This section determines the biaxial strain in the (001) plane at which the minimum direct gap of BAs (zinc blende) reaches 3.025 eV, within 0.020 eV. The answer is obtained from revPBE calculations in Elk. The crystal structures had been relaxed beforehand with PBEsol. The available runs are restricted to the settings 0, +0.75, +1.5 and +2.25 %.

A first calculation at 0 % gives 3.287 eV. Because the initial run was made at the extreme setting and its value was too high, the search could continue in one direction only. At +0.75 % the value is 3.152 eV. The last two results, joined by a straight line, reach the target at roughly +1.46 %. At +1.5 %, the nearest available setting, the result is 3.023 eV. This meets the target within the tolerance, and the search is concluded.

Listed in chronological order, the runs were as follows.

```
strain (%),minimum direct gap (eV)
0,3.287
0.75,3.152
1.5,3.023
```